Among 15 crystals of two elements, a crystal is sought whose Young's modulus is 83.97 GPa ± 8.00 GPa. Candidates are calculated one by one with MACE-MPA-0 in MACE.

The table lists the volume per atom of each candidate as obtained in earlier calculations.

```
candidate             volume per atom (Å³)
PrCd3 (Fm-3m)                         24.6
ZrNb3 (P2/m)                          19.4
Hf8O13 (R-3)                          14.3
ScRh5 (P6/mmm)                        16.6
TaCu5 (R-3c)                          13.1
CdO (rock salt)                       13.6
Zn2Pt (antifluorite)                  17.7
Ta5Nb (R-3m)                          18.8
Pt4Ir (I4/m)                          15.3
CoRh (Fd-3m)                          13.0
Ti2Nb5 (C2/m)                         18.0
Al2Ru (Fddd)                          13.8
ThPt3 (P6_3/mmc)                      19.2
ZnP2 (Pna2_1)                         20.0
YIn3 (Cu3Au type)                     25.1
```

Earlier results for crystals of two elements show that those with a larger volume per atom mostly have a lower Young's modulus. This guides the choice of the next candidate. The first run, on PrCd3, yields 57.65 GPa. Too low. Next: ZnP2, with a smaller volume per atom (20.0 Å³). Result: 84.81 GPa. ZnP2 meets the target with 84.81 GPa.